Selecting a crystal by minimum optical phonon frequency from among crystals of space group P-4m2

Which of the 14 crystals of space group P-4m2 has a minimum optical phonon frequency of 71 cm⁻¹, to within 7 cm⁻¹? The minimum optical phonon frequency is calculated for one candidate at a time with PBEsol in Quantum ESPRESSO.

Values of bulk modulus from earlier calculations are available for all candidates:

```
candidate	bulk modulus (GPa)
Ga3BP2N2	146.45
YInN2	123.09
Zn2TeS	62.46
Be4Te3Se	64.58
AlInSbP	59.90
SiGe3	74.79
Al2CS	118.00
B2SbAs	119.62
ZnCdO2	125.87
Hg2TeS	49.27
HfSiC2	176.37
Ti2Pt2SiGe	174.69
NbSiC2	198.76
Cd2TeS	49.99
```

Earlier results for crystals of space group P-4m2 show that those with a higher bulk modulus mostly have a higher minimum optical phonon frequency, and this guides the choice of the next candidate. We begin with B2SbAs, which gives 153 cm⁻¹. As the value exceeds the target, a crystal with a lower bulk modulus is chosen next. This is Cd2TeS, at 49.99 GPa, and the result is 41 cm⁻¹. A straight line through the last two results puts the target at a bulk modulus of about 68.64 GPa. Of the remaining candidates, Be4Te3Se comes closest (64.58 GPa), and it gives 76 cm⁻¹. That matches the target within the tolerance, and the search stops.